Problem: determine the pressure that gives ZnHgSeS (P3m1) a mean nearest-neighbour distance of 2.4375 Å ± 0.0010 Å. Method: PBE, as run in VASP 6.6.1. Calculations are available only at the following settings: 0, 0.5, 1 and 1.5 GPa.

At 0 GPa, the starting point, the result is 2.4507 Å.

Result so far: too high. Physical basis for the next step: pressure usually brings the atoms closer together. Next setting: 1 GPa, giving 2.4369 Å. The target is reached within the tolerance after two runs, and the search ends here.